# Selecting from single layers that contain oxygen by electron affinity

The electron affinity is to be 1.414 eV, within 0.100 eV, for one of 10 single layers that contain oxygen. Candidates are calculated singly with LDA, using GPAW 26.7.0. The crystal structures had previously been relaxed with PBE+D3(BJ).

We begin with the band gap of each candidate, known from earlier calculations.

| candidate | band gap (eV) |
|---|---|
| Hg2SiO4 | 2.8 |
| NbIBrO | 0.7 |
| PbO | 2.3 |
| Mg4H2O5 | 2.7 |
| YIO | 3.4 |
| Na2SnH6O6 | 3.8 |
| Si3As2O9 | 5.3 |
| Ti2CO2 | 1.0 |
| BiClO | 2.5 |
| HfO2 | 4.7 |

Earlier results for single layers that contain oxygen show that those with a larger band gap mostly have a smaller electron affinity. This guides the choice.

Candidate 1 is HfO2, with an electron affinity of 3.740 eV. Too high. We therefore take Si3As2O9, whose band gap is larger (5.3 eV), and obtain 1.473 eV. That matches the target within the tolerance, and the search is complete after two runs.